## Finding the right pressure for the lattice parameter c of CdSnO2 (P4mm)

Our aim was to tune the pressure until the lattice parameter c of CdSnO2 (P4mm) came within 0.03 Å of 3.99 Å. All runs were done in SIESTA with LDA. The runs were limited to 0, 1.5, 3, 4.5 and 6 GPa, so no other settings were available to us.

The first run, at 6 GPa, gives 3.61 Å. Our current value is too low. From physics we expect that pressure usually shortens the lattice parameters. Following that, we chose 4.5 GPa, and it gave 3.71 Å. Drawing a straight line through the last two results puts the target near 0.3 GPa, so we ran the closest available setting, 0 GPa, and got 4.15 Å. A linear estimate based on the last two runs gives about 1.6 GPa. We ran 1.5 GPa, as close to that as possible, and obtained 3.99 Å. This is close enough to 3.99 Å, and we are done after four runs.

The table below lists all the runs described above, in the order in which they were made.

| pressure (GPa) | c (Å) |
|---|---|
| 6 | 3.61 |
| 4.5 | 3.71 |
| 0 | 4.15 |
| 1.5 | 3.99 |